Target: an electron affinity of 4.5 eV, within 0.1 eV, among 12 films that contain aluminium. Each candidate is calculated in turn with PBE in VASP 6.6.1.

Earlier calculations give the mean nearest-neighbour distance for every candidate, as listed below.

\begin{tabular}{lrrr}
\hline
candidate & crystal structure & film & mean nearest-neighbour distance (Å) \\
\hline
AlInAs2(11-20) & R3m & 6.3 Å & 2.5167 \\
AlIn4As4P(11-20) & R3m & 6.4 Å & 2.5757 \\
Al3Ga2As5(100) & – & 8 Å, As at the surface & 2.4619 \\
Al4SiO8(001) & C2/m & 22.3 Å & 1.7790 \\
Sc3AlInN5(010) & Imm2 & 6.8 Å & 2.1818 \\
Al3As2P(100) & I-4m2 & 4.0 Å & 2.3654 \\
AlIn2As3(11-20) & P3m1 & 4.3 Å & 2.5282 \\
YAlGaN3(100) & P2\_1 & 10.2 Å & 1.9418 \\
Sc2Al3GaN6(100) & C2/m & 13.6 Å & 2.0268 \\
Al2Ga3As5(11-20) & R3m & 6.1 Å & 2.4721 \\
Al3In2As3P2(11-20) & R3m & 8.2 Å & 2.4490 \\
AlGaInSb3(11-20) & P3m1 & 6.7 Å & 2.7188 \\
\hline
\end{tabular}

As earlier results for films that contain aluminium show, a larger mean nearest-neighbour distance usually means a larger electron affinity. Candidates are chosen with this in mind.

1. AlIn2As3(11-20) was calculated first and gives 3.6 eV.
2. With the result too low, the search moves to AlGaInSb3(11-20), whose mean nearest-neighbour distance is 2.7188 Å, a larger value. It yields 4.5 eV.

The crystal meets the requirement, so no further candidates are checked. Total: two runs.